Among 14 crystals of space group Pmmn, we look for one with a formation energy of -1.5098 eV/atom, within 0.1000 eV/atom, calculating each candidate separately with r2SCAN in VASP. For every candidate, the mean atomic mass is known in advance and given below.

```
candidate	mean atomic mass (u)
TaNbC2	74
InAu3	176
VNi4Mo	64
RbV2O5	33
Cu3Ge	66
Ni3Sn	74
Mg2SeS	40
OsC2	71
Hf2GeSnO8	56
SnPbTeS	121
ZrHfS4	66
CsRbO2	63
ZrTiC2	41
Cs3AuGe4	111
```

Within crystals of space group Pmmn, those with a higher mean atomic mass have mostly shown a higher formation energy in earlier results, and this guides the search.

We start with OsC2, which gives 0.9603 eV/atom.

Since the value is too high, we turn to RbV2O5, with a lower mean atomic mass of 33 u. The result is -2.6070 eV/atom.

Next comes ZrTiC2, whose mean atomic mass of 41 u is closest to the linear estimate of 45 u. Its result is -0.9881 eV/atom.

The result lies above the target. The next candidate therefore has a lower mean atomic mass: Mg2SeS, at 40 u, which gives -1.5607 eV/atom.

With this result, the search has found its crystal after four runs.